Calculations with RS-DDH in VASP were run on 9 crystals of two elements, one at a time, to find one whose band gap reached 5.76 eV within 0.20 eV. Before these runs, the structures had been relaxed using HSE06.

Candidates, with their mean atomic mass already known:

| candidate | structure | mean atomic mass (u) |
|---|---|---|
| ZrO2 | P4_2/nmc | 41.1 |
| SnO2 | P4_2/nmc | 50.2 |
| InP | wurtzite | 72.9 |
| WO3 | P4/nmm | 58.0 |
| ZrO2 | I4_1/amd | 41.1 |
| YN | rock salt | 51.5 |
| SiO2 | P3_221 | 20.0 |
| MgTe | R3m | 76.0 |
| CdTe | R3m | 120.0 |

Earlier results for crystals of two elements showed that those with a higher mean atomic mass mostly had a smaller band gap. This guided the choice of candidates.

A first calculation on SiO2 gave a band gap of 10.10 eV. The last result was above the target. Next was WO3, chosen for its higher mean atomic mass of 58.0 u, and it gave 1.96 eV. Too low, so a crystal with a lower mean atomic mass was taken next: ZrO2 (P4_2/nmc) (mean atomic mass 41.1 u). It gave 5.89 eV. Its result lay within the tolerance, so this was the crystal looked for. The search ended after three runs.